The aim is to find the biaxial strain in the (0001) plane at which Ga2In2TeSe3 (P3m1) has a density of 5.34 g/cm³, to within 0.01 g/cm³. Each trial setting is calculated with PBE+D3(BJ) using GPAW 26.7.0. Runs are available at 0, +0.5, +1 and +1.5 % and at no other settings.

The search opens with a run at 0 %, which gives 5.41 g/cm³. The value obtained so far is too high. Since stretching a crystal usually lowers its density, the next run uses +0.5 %, which gives 5.37 g/cm³. Fitting a straight line through the last two runs, we expect the target near +0.88 %. The closest setting available is +1 %, and there the result is 5.34 g/cm³. That is within the tolerance, and the search stops here, after three runs in total.